Search for the pressure that gives GaInN2 (P6_3mc) a target change in volume per atom

At which pressure does GaInN2 (P6_3mc) have a change in volume per atom of −2.484 %? A deviation of up to 0.200 % is accepted. The search uses PBEsol calculations run in VASP 6.6.1. Calculations can be performed at 2, 4, 6 and 8 GPa and at no other setting.

The first setting is 2 GPa. It yields −1.308 %. Step one took the extreme setting. The value came out too high. This leaves settings on a single side. 6 GPa is chosen next. The result is −3.658 %. Drawing a straight line through the last two runs puts the target at about 4.0 GPa. The run is made at 4 GPa, as close as possible. It gives −2.510 %. The condition is fulfilled. No further runs are needed.